Using SIESTA 5.4.2 with PBEsol, a series of runs is made to locate the biaxial strain in the (0001) plane at which the band gap of ScInN2 (R-3m) matches 1.01 eV to within 0.01 eV. The set of permitted settings is limited to -0.5, 0, +0.5 and +1 %, and any run must use one of these.

A first calculation at 0 % returns 0.96 eV. The value is too low. With only one point there is no indication of direction, so a second run follows at +0.5 %, giving 1.00 eV. This falls within tolerance, so the search is complete after two runs.